Finding a suitable substitution energy among point defects in crystals that contain niobium

The aim is to find, among 12 point defects in crystals that contain niobium, a crystal whose substitution energy is 1.0 eV to within 0.2 eV. Candidates were calculated one after another using MACE-MPA-0+D3(BJ) in MACE.

For each candidate, the change in volume per atom has already been calculated. These values are collected below.

```
candidate,crystal structure,defect,change in volume (%)
Li16Nb2N8O,R-3,"Pb-doped, cell of 27 atoms",16.8
NaLiNb2Br12,Pc,"S-doped, cell of 32 atoms",-0.4
Nb4As3P,C2,"Mo-doped, cell of 32 atoms",-0.5
LiNbO3,R3c,"Se-doped, cell of 40 atoms",4.0
Nb4Ag2O11,R3c,"N-doped, cell of 34 atoms",0.1
Ba3SrNb2O9,P-3m1,"Ti-doped, cell of 30 atoms",-1.7
Li5NbO5,C2/m,"Pb-doped, cell of 33 atoms",3.0
Sr2NbAlO6,Fm-3m,"Zn-doped, cell of 40 atoms",2.2
TaNbO5,Pmn2_1,"N-doped, cell of 28 atoms",0.3
NaLiNb2O6,R3,"Hg-doped, cell of 40 atoms",2.3
Ba2LaNbO6,C2/m,"S-doped, cell of 40 atoms",2.5
LiNbZnO4,P4_122,"Ti-doped, cell of 28 atoms",-1.4
```

For point defects in crystals that contain niobium, earlier results indicate that the substitution energy is mostly higher where the change in volume per atom is larger. The choice of candidates follows this tendency.

For S-doped Ba2LaNbO6, the first candidate, the calculated substitution energy is 2.9 eV.

To lower the result, a candidate with a smaller change in volume per atom is needed. Ti-doped Ba3SrNb2O9, at -1.7 %, gives 0.2 eV.

Linear estimate from the last two results: a change in volume per atom of about -0.5 %. The closest remaining candidate is Mo-doped Nb4As3P, at -0.5 %. It gives 1.0 eV.

This is the crystal that was looked for, and the search concludes after three runs.